The task is to find, among 8 crystals of four elements, a crystal whose elastic constant C44 is 72.7 GPa to within 4.0 GPa. The elastic constant C44 is computed with PET-MAD-S 1.6 in UPET, one crystal after another.

The table below lists the mean nearest-neighbour distance for each candidate, taken from earlier calculations.

```
candidate    structure  mean nearest-neighbour distance (Å)
Zn2HgTe2Se        P3m1                                2.620
NaCaLaI6          P312                                3.156
Zr10AlGaSi6      P-31m                                2.747
K2Ag2TeSe         P4mm                                3.044
CsHfTlF6          P3m1                                2.205
BaHfMoO6         F-43m                                2.040
TaW3CN3           P3m1                                2.174
Ti4VC2N3           R3m                                2.106
```

For crystals of four elements, earlier results suggest a simple rule: a larger mean nearest-neighbour distance usually means a lower elastic constant C44. We let this rule steer the search.

1. Our first candidate, Ti4VC2N3, gives 184.0 GPa.
2. The value exceeds the target. Next is K2Ag2TeSe, with a larger mean nearest-neighbour distance, namely 3.044 Å. The calculation gives 11.8 GPa.
3. From the last two results, a linear estimate gives a mean nearest-neighbour distance of about 2.712 Å. Among the crystals not yet calculated, Zr10AlGaSi6 is closest with 2.747 Å. Its result is 70.2 GPa.

We have found the crystal we were looking for, after three runs.